## Searching point defects in crystals that contain aluminium for a wanted substitution energy

We look for a substitution energy of 1.611 eV, within 0.200 eV, among 14 point defects in crystals that contain aluminium. The substitution energy is calculated with PBEsol in VASP 6.6.1, one candidate at a time. From earlier calculations, each candidate has a known change in volume per atom. The table collects them.

| candidate | crystal structure | defect | change in volume (%) |
|---|---|---|---|
| Ti2AlC | P6_3/mmc | B-doped, cell of 32 atoms | 0.916 |
| ScAl5N6 | C2/m | P-doped, cell of 36 atoms | 5.149 |
| AlIn4P5 | I-4 | As-doped, cell of 30 atoms | 0.680 |
| MgAlGaO4 | Imma | Cu-doped, cell of 28 atoms | −0.177 |
| TaAl3 | Cmmm | Nb-doped, cell of 36 atoms | 0.028 |
| Al4CuPt | R-3m | Si-doped, cell of 24 atoms | −0.714 |
| Al5Mo | P6_322 | Zn-doped, cell of 36 atoms | −0.272 |
| GaAl3N4 | Pm-3m | Se-doped, cell of 32 atoms | 7.971 |
| AlGaAg2O4 | P-3m1 | Ge-doped, cell of 32 atoms | 0.966 |
| Zr4AlPb | P-6m2 | Sc-doped, cell of 36 atoms | 0.013 |
| AlGaO3 | R3 | Cl-doped, cell of 40 atoms | 5.038 |
| AlGaAsP | R3m | Ge-doped, cell of 28 atoms | 0.344 |
| InAlN2 | Cm | Si-doped, +1% biaxial strain in the (10-10) plane, cell of 32 atoms | 2.932 |
| LaAl6 | P4/nbm | Zr-doped, cell of 28 atoms | −3.180 |

Earlier results for point defects in crystals that contain aluminium link the two properties: a larger change in volume per atom mostly comes with a higher substitution energy. This holds for point defects in crystals that contain aluminium, and we use it to guide the choice. We begin with P-doped ScAl5N6 and get 5.357 eV. We are above the target. So we look for a smaller change in volume per atom. B-doped Ti2AlC, at 0.916 %, gives 1.555 eV. This is the crystal we were looking for.